Selecting by maximum zone-centre phonon frequency without LO shift among crystals that contain potassium

In this section I look among 12 crystals that contain potassium for one whose maximum zone-centre phonon frequency without LO shift is 336.4 cm⁻¹, to within 20.0 cm⁻¹. Each candidate was calculated in turn with MACE-MPA-0, using MACE.

From earlier calculations, the bulk modulus of each candidate is already known. I list these values in the following table.

| candidate | bulk modulus (GPa) |
|---|---|
| KZr2AlO6 (Fm-3m) | 137.7 |
| KLaTi2O6 (Fm-3m) | 181.9 |
| KHf2BiO6 (P4/mmm) | 166.9 |
| Rb3K3Ag2O2 (Pmmm) | 13.2 |
| KInS2 (I4/mcm) | 23.6 |
| K2MnPI (Ima2) | 18.3 |
| K2TaBiO6 (Fm-3m) | 120.8 |
| KScNb2O6 (Amm2) | 137.2 |
| KLaZr2O6 (Pmm2) | 131.2 |
| KBaNbSnO6 (F-43m) | 138.4 |
| KSn2BiO6 (P4/mmm) | 141.8 |
| KYMgN2 (P-4m2) | 43.3 |

To choose among the candidates, I rely on a trend seen in earlier results for crystals that contain potassium: where the bulk modulus is higher, the maximum zone-centre phonon frequency without LO shift is mostly higher as well.

A first calculation, for KLaZr2O6, gives 749.3 cm⁻¹. The result is above the target. Moving to a lower bulk modulus, I took K2MnPI, at 18.3 GPa, which gives 325.8 cm⁻¹. The search is over: this is the crystal that meets the target of 336.4 cm⁻¹.